# Finding the biaxial strain in the (0001) plane that sets the mean nearest-neighbour distance of Bi4Sb2Te5Se (P3m1)

At what biaxial strain in the (0001) plane does the mean nearest-neighbour distance of Bi4Sb2Te5Se (P3m1) reach 3.056 Å, to within 0.001 Å? We answer this with calculations using SevenNet-0+D3(BJ) in SevenNet 0.13.0. We are restricted to the settings 0, +1, +2 and +3 %, since runs are possible at these and at no others.

A first calculation at 0 % yields 3.046 Å. Our value is too low at this stage. Since stretching a crystal usually moves its atoms apart, the next setting to try is +1 %, and it gives 3.051 Å.

The straight line through the last pair of points crosses the target at about +2.0 %, so the next run is at +2 %, the nearest setting. It yields 3.056 Å. This meets the target of 3.056 Å within the tolerance, and the search ends after three runs.